### Solution: choosing the pressure that gives TaAlRu2 (Heusler) its wanted lattice parameter a

Question: which pressure gives TaAlRu2 (Heusler) a lattice parameter a of 6.0825 Å, within 0.0070 Å? It is answered by runs with PET-OMat-S in UPET. The setting must be one of 0, 5, 10 and 15 GPa, as no other runs are possible.

A first calculation at 5 GPa yields 6.1414 Å. Known from physics: pressure usually shortens the lattice parameters. With the current value too high, the search moves to 10 GPa and obtains 6.1026 Å. Since the last step helped but fell short, 15 GPa comes next. It gives 6.0670 Å. Conclusion: no setting meets the target. 10 GPa and 15 GPa are neighbours, and the target of 6.0825 Å falls between their results without either coming within the tolerance. Closest is 15 GPa at 6.0670 Å, and linear interpolation puts the target near 12.8 GPa.